**The work function across films that contain silicon: looking for a given value**

Among 10 films that contain silicon, one with a work function of 4.78 eV is wanted. Results within 0.03 eV count as a match. The work function comes from PBEsol calculations in Quantum ESPRESSO 7.5, done for one candidate after another. We begin with known values. The following table gives the mean nearest-neighbour distance of each candidate from earlier calculations.

| candidate | crystal structure | film | mean nearest-neighbour distance (Å) |
|---|---|---|---|
| NiIrSi2(100) | Pmn2_1 | 6.9 Å | 2.2886 |
| WMo2Si2Ge4(001) | C2/m | 12.5 Å | 2.5925 |
| TiTaSiGe(11-20) | – | 7 Å, Ge at the surface | 2.4968 |
| NbSi2(001) | I4/mmm | 8.2 Å | 2.5308 |
| CoNiSi2Ge2(11-20) | R3m | 5.8 Å | 2.3365 |
| CoNiSiGe(010) | Pmn2_1 | 10.5 Å | 2.2943 |
| YNiSi3(100) | Cmmm | 3.9 Å | 2.3978 |
| CoNiSi(010) | Pnma | 7.3 Å | 2.2660 |
| Ni2SiGe(100) | – | 9 Å, Ge at the surface | 2.3302 |
| SrScSi2Sn2(010) | Amm2 | 6.4 Å | 2.8303 |

The choice of candidate follows earlier results. For films that contain silicon, the work function mostly falls as the mean nearest-neighbour distance rises.

1. The search begins with CoNiSi(010). Its work function is 5.05 eV.
2. Since the value is too high, the search moves to a larger mean nearest-neighbour distance. The next candidate is YNiSi3(100), with 2.3978 Å. It gives 4.40 eV.
3. Following a linear estimate, the target should lie at a mean nearest-neighbour distance of about 2.3207 Å. No remaining crystal is closer to this than Ni2SiGe(100), at 2.3302 Å. Its result is 4.67 eV.
4. A straight line through the last two results puts the target at a mean nearest-neighbour distance of about 2.3027 Å. Of the remaining candidates, CoNiSiGe(010) comes nearest, with 2.2943 Å. It gives 4.79 eV.

The target of 4.78 eV is met within the tolerance. The search over crystals took four runs.